Screening crystals that contain lead for a target effective electron mass

This search covers 10 crystals that contain lead. The target is an effective electron mass of 0.20 mₑ, with a tolerance of 0.02 mₑ, and I calculate the candidates singly with GLLB-SC in GPAW 26.7.0. For the structures I used geometries previously relaxed with r2SCAN.

Here are the known values of the minimum direct gap for the candidates, taken from earlier calculations.

| candidate | structure | minimum direct gap (eV) |
|---|---|---|
| MgPbS2 | P3m1 | 3.0 |
| Zn2Pb2SeS3 | P3m1 | 2.3 |
| PbBrCl | Cmmm | 4.7 |
| PbCl2 | Pnma | 6.4 |
| Cd5PbS6 | Cm | 2.6 |
| PbZrO3 | Amm2 | 5.0 |
| PbTe | P6_3/mmc | 2.0 |
| Sn4Pb2Se5S | Cm | 0.4 |
| Ge2PbTe3 | Immm | 0.9 |
| CsPbCl3 | cubic perovskite | 3.6 |

Among crystals that contain lead, earlier results show that a larger minimum direct gap mostly goes with a larger effective electron mass. I let this guide which candidate to try. The first candidate is Zn2Pb2SeS3, with an effective electron mass of 0.79 mₑ. Since the result is too high, I moved to Sn4Pb2Se5S, whose minimum direct gap is smaller at 0.4 eV. The result is 0.20 mₑ. This crystal is the one that matches the target of 0.20 mₑ, so the search is complete.